## Determination of the biaxial strain in the (10-10) plane that gives NaZr2BiO6 (R3) the required volume per atom

At which biaxial strain in the (10-10) plane does NaZr2BiO6 (R3) attain a volume per atom of 13.32 Å³, within a tolerance of 0.03 Å³? Calculations with PBEsol in the unnamed plane-wave code are used to answer this. Calculations are available only at the following settings: -2, -1, 0, +1 and +2 %.

An initial calculation at 0 % yields 13.50 Å³. At this stage the result is too high. It is known that stretching a crystal usually gives it more volume. The search therefore moves to -2 %, where the calculated value is 13.17 Å³. The straight line through the two latest results crosses the target at about -1.1 %. Accordingly, the next run is made at -1 %, the closest available setting. It gives 13.33 Å³. This value agrees with the target of 13.32 Å³ within the tolerance, so no further run is required.